**Choice of biaxial strain in the (0001) plane for a target density in PtSn3S8 (R-3m)**

We look for the biaxial strain in the (0001) plane at which PtSn3S8 (R-3m) has a density of 4.87 g/cm³, within 0.01 g/cm³. The runs use PET-OMAD-S in UPET. Only the following settings are available for calculation: -0.8, 0, +0.8 and +1.6 %.

A first calculation at 0 % returns 4.99 g/cm³.

With the value too high, the next setting is chosen on the side indicated by physics: stretching a crystal usually lowers its density. This gives +1.6 %, with the result 4.87 g/cm³.

This meets the target 4.87 g/cm³ within the tolerance. The search ends, having taken two runs.